To find the strain along [0001] under uniaxial stress giving CdSe (wurtzite) a uniaxial stress of 0.6 GPa (tolerance 0.1 GPa), a series of PBE calculations was carried out in GPAW. Calculations are available only at -1, -0.5, +0.5 and +1 %.

The first run, at +0.5 %, gives 0.3 GPa. At this stage the result is too low. It is known that more stretching needs more tensile stress, so the search moved to +1 %, which gave 0.6 GPa. The result is within the tolerance, and no further runs are needed.